Goal of this workflow: a density of states near the Fermi level of 1.72 states/eV per atom (within 0.01 states/eV per atom) for Pt (fcc), reached by adjusting the pressure. Each run is a PBE calculation in Elk 10.4.9. The structures used here were relaxed beforehand with PBEsol. Calculations are possible at 0, 5, 10 and 20 GPa, and at no other settings.

Running at 10 GPa first, we obtain 1.68 states/eV per atom. Since the result falls short and a single run shows no direction, we check 20 GPa as well. There the value is 1.61 states/eV per atom.

Going by a straight line through the two latest results, the target should be at roughly 4.3 GPa. So we take 5 GPa, the nearest available, and obtain 1.72 states/eV per atom. Since the value is within the tolerance, the workflow stops at this point.